## Selection among crystals of space group P-3m1 by elastic constant C33

Which of 12 crystals of space group P-3m1 has an elastic constant C33 of 66.59 GPa, within 10.00 GPa, is determined by calculating the elastic constant C33 of one candidate at a time with MACE-MPA-0 in MACE.

The mean nearest-neighbour distance of each candidate is known from earlier calculations and is listed below.

| candidate | mean nearest-neighbour distance (Å) |
|---|---|
| Ni3Ag2Au | 2.65 |
| RuMo2Si6 | 2.43 |
| Hf4Ru2BN | 2.40 |
| Fe3Co6Si2Ge | 2.42 |
| Sc5AlN6 | 2.21 |
| SrTiAl2O6 | 1.91 |
| TiAl3Co2 | 2.53 |
| MgSnPb4Te6 | 3.20 |
| HfTa2N3 | 2.22 |
| KBa2Ta3O9 | 2.21 |
| Sr2CaTe3 | 3.29 |
| Lu3Sb2S | 2.90 |

The selection relies on a trend seen in earlier results for crystals of space group P-3m1: a larger mean nearest-neighbour distance mostly accompanies a lower elastic constant C33.

The first calculation, for Fe3Co6Si2Ge, gives 423.47 GPa.

With the value too high, the next choice is Sr2CaTe3, whose mean nearest-neighbour distance of 3.29 Å is larger. The calculation gives 55.26 GPa.

From the last two results, a linear estimate locates the target at a mean nearest-neighbour distance of about 3.26 Å. MgSnPb4Te6, at 3.20 Å, is the closest candidate left and gives 61.59 GPa.

With this result the target of 66.59 GPa is met within the tolerance, and the search among the crystals ends here.